Which of the crystals that contain titanium reaches a wanted density

I look among 13 crystals that contain titanium for one with a density of 7.704 g/cm³ within 0.200 g/cm³, calculating each candidate in turn with PBEsol in VASP. For all candidates, the mean atomic mass is known in advance:

```
candidate	structure	mean atomic mass (u)
ZrTi2WN4	P-3m1	53
Ba4ZrTi3O12	Im-3m	49
SrZrTiSnO6	F-43m	44
Y2Ti2S2O5	I4/mmm	38
TiSiPb2O6	Fm-3m	59
TiWSi	P3m1	87
KLaHfTiO6	Pmm2	50
CsLaTi2S6	P-6m2	56
Sc2TiB6	R-3m	23
HfTiIr2Si4	Pm	90
TiMoS4	P-4m2	45
TiVC2	R-3m	31
HfTiTa2Si8	P2	68
```

For crystals that contain titanium, a higher mean atomic mass has mostly gone with a higher density in earlier results, and this guided my choice.

1. The first candidate is CsLaTi2S6, with a density of 4.398 g/cm³.
2. The last result falls short, so I turn to TiWSi, whose mean atomic mass of 87 u is higher. This gives 9.205 g/cm³.
3. Since the value is above the target, I choose HfTiTa2Si8, whose mean atomic mass is lower at 68 u. Its result is 7.742 g/cm³.

It matches the target of 7.704 g/cm³, so the search ends with this crystal.